To find a crystal among 11 films with (100) faces with an ionisation energy of 7.7 eV, within 0.1 eV, the candidates were calculated one by one with r2SCAN, using VASP 6.6.1. For each candidate, the band gap from earlier calculations is collected in the table below.

```
candidate       crystal structure    film  band gap (eV)
MgSb2O6(100)             P4_2/mnm   7.1 Å            2.3
KNa2AsO4(100)               I-42m  14.3 Å            3.9
HfGeO4(100)                  Cmmm  12.9 Å            1.7
TiWO5(100)                 Pmn2_1   7.6 Å            2.6
CdHg4Te5(100)               I-4m2   9.2 Å            1.0
Al2InSb3(100)                Imm2   4.4 Å            1.6
Al2GaInN4(100)                I-4   4.5 Å            1.1
SrCu2O3(100)                 Cmmm   7.8 Å            0.1
Ag2S3(100)                   Fdd2   6.0 Å            1.1
TiO2(100)                  rutile   4.6 Å            3.6
HfO2(100)                  Pca2_1   5.2 Å            4.6
```

Among films with (100) faces, earlier results had shown that a larger band gap was mostly accompanied by a higher ionisation energy. I used this to choose the next candidate.

The search began with Al2GaInN4(100), which gave 4.6 eV. This was too low, so a crystal with a larger band gap was tried next: KNa2AsO4(100), with a band gap of 3.9 eV. It gave 6.6 eV. As the result lay below the target, HfO2(100) was taken next for its larger band gap of 4.6 eV, and it gave 7.7 eV. With this result the crystal being looked for had been found, after three runs.